For MoSe2 (single layer), the share of Se replaced by S is sought at which the band gap comes to 1.748 eV (within 0.006 eV). The runs use r2SCAN+rVV10 in VASP 6.6.1. Before these calculations, each structure was relaxed with PBE. Runs are possible only at the following settings: 0, 33.3, 66.7, 83.3 and 100 %.

A first run at 100 % yields 1.762 eV. Since the first run sat at one end of the range and came out too high, only the settings on the opposite side are left. 83.3 % is next and gives 1.748 eV. The target 1.748 eV is met within the tolerance, and the search ends.